This page records a search for the biaxial strain in the (0001) plane that brings the minimum direct gap of GaS (P6_3/mmc) to 0.98 eV (tolerance 0.05 eV), using PBE+D3(BJ) as implemented in VASP 6.6.1. The setting may take the values 0, +1.5, +3 and +4.5 % and no others.

At 0 %, the initial calculation yields 1.67 eV. With the first run at the outermost setting and its value too high, only settings on the opposite side are left to consider. The next run, at +1.5 %, gives 1.32 eV.

Fitting a straight line to the two most recent points suggests about +3.0 %. The closest setting that can be used is +3 %, where the result is 0.98 eV. This value meets the target within the tolerance, and the search is therefore complete.